Target: a volume per atom of 16.58 Å³ for Ta2WMo2 (Fmmm), within 0.04 Å³, reached by adjusting the biaxial strain in the (001) plane. Each run is an EAM calculation in LAMMPS. No settings other than -1.5, 0, +1.5 and +3 % are available for runs.

First, +1.5 % is tried, giving 16.82 Å³. So far the result is too high. It is known that stretching a crystal usually gives it more volume. The next setting was therefore -1.5 %, which gave 16.28 Å³. A linear estimate from the last two runs puts the target near +0.2 %. The closest setting available is 0 %, which gives 16.56 Å³. With this, the target of 16.58 Å³ is matched within the tolerance. The search ends here.